The question in this part is which of 12 crystals of three elements has a formation energy of -2.7372 eV/atom, within 0.0500 eV/atom, where the formation energy is calculated for one candidate at a time with MACE-MPA-0 in MACE.

Earlier calculations provide the mean nearest-neighbour distance of all the candidates, and these values are collected in the following table.

| candidate | structure | mean nearest-neighbour distance (Å) |
|---|---|---|
| Cd6Sb3As | R-3m | 2.8366 |
| CuAg2O3 | C2/c | 1.9974 |
| PdRu3Si4 | Amm2 | 2.4398 |
| AlCu2Ag | P4mm | 2.5816 |
| BeCu3S4 | P-43m | 2.1726 |
| Ta5V3N8 | Amm2 | 2.1358 |
| GeSb2Se4 | I-4m2 | 2.8201 |
| TiTa2N3 | P-6m2 | 2.1974 |
| Mo6As5P | P-62m | 2.4962 |
| CdPbS2 | I4/mcm | 2.7447 |
| GdCo4Ni | Cmmm | 2.4756 |
| MgSiO3 | R3c | 1.8201 |

Among crystals of three elements, previous results suggest that when the mean nearest-neighbour distance is larger, the formation energy is mostly higher too, so this relation was used to select candidates.

1. The first calculation was done for GeSb2Se4, and the result is -0.1611 eV/atom.
2. As this is too high, a crystal with a smaller mean nearest-neighbour distance was needed, so MgSiO3 (mean nearest-neighbour distance of 1.8201 Å) came next and gave -2.7319 eV/atom.

This is close enough to the target of -2.7372 eV/atom, so this crystal is the one that was sought, found after two runs.